### Films with (0001) faces: search for a given work function

Goal: find among 16 films with (0001) faces a crystal whose work function is 5.23 eV, within 0.06 eV. Each candidate was calculated separately with PBEsol in VASP 6.6.1. Values of mean nearest-neighbour distance for all candidates were available from earlier calculations:

```
candidate        crystal structure                     film  mean nearest-neighbour distance (Å)
HgSn3(0001)               P6_3/mmc                    8.2 Å                                3.185
Lu(0001)                       hcp                   16.1 Å                                3.317
NiSi2(0001)              CdI2 type                    5.3 Å                                2.424
YAl3(0001)                P6_3/mmc                    4.6 Å                                2.752
FeCoIr(0001)                     –  12 Å, Ir at the surface                                2.453
TaMo4(0001)                   R-3m                   13.7 Å                                2.623
PdRu2(0001)                      –  13 Å, Pd at the surface                                2.623
TaNb2Ru9(0001)               P-3m1                    6.7 Å                                2.650
Mg9In6Sn5(0001)                  –  13 Å, In at the surface                                3.070
Co2Ni(0001)              CdI2 type                   18.0 Å                                2.424
Li2Ag(0001)                      –  15 Å, Ag at the surface                                2.810
NbGe2(0001)                 P6_222                   11.3 Å                                2.622
FeCo2(0001)                  P-3m1                    6.1 Å                                2.440
AlGaInAu2(0001)                  –  13 Å, Al at the surface                                2.612
AgIrRu(0001)                     –  13 Å, Ag at the surface                                2.661
TiNi3(0001)               P6_3/mmc                   18.5 Å                                2.457
```

Among films with (0001) faces, a larger mean nearest-neighbour distance had mostly gone with a smaller work function in earlier results, and we chose candidates accordingly.

For Li2Ag(0001), the first candidate, the result was 4.07 eV. The result fell short of the target, so we went to NiSi2(0001), whose mean nearest-neighbour distance of 2.424 Å is smaller. It gave 5.20 eV. The result was within the tolerance, and the search ended with this crystal.